Target: a minimum direct gap of 2.046 eV for Ge2SiN4 (Imma), with a tolerance of 0.010 eV. We vary the shear strain between [001] and [100] and calculate each case with PBEsol in GPAW. The available runs are at 0, +1.8, +3.6 and +5.4 % only.

We start at 0 % and get 2.306 eV. The first run used an end of the available range and gave a value above the target. Only settings on one side remain, so +3.6 % is run next. It gives 2.245 eV. That step went the right way but not far enough, so we go on to +5.4 %. It gives 2.042 eV. +5.4 % gives 2.042 eV, which is within range of 2.046 eV. We are done after three runs.